## Tuning the maximum zone-centre phonon frequency without LO shift of AlRh (CsCl type) by pressure

Which pressure gives AlRh (CsCl type) a maximum zone-centre phonon frequency without LO shift of 291 cm⁻¹? The tolerance is 1 cm⁻¹. Runs with PET-OMAD-S in UPET 0.3.1 settle this. The permitted settings are 0, 1.5, 3 and 6 GPa. Runs at other settings are not possible.

The search starts at 1.5 GPa. The value there is 286 cm⁻¹. This is too low. One run does not show which way to go. A second run at 3 GPa gives 291 cm⁻¹. The tolerance is met. The search is complete after two runs.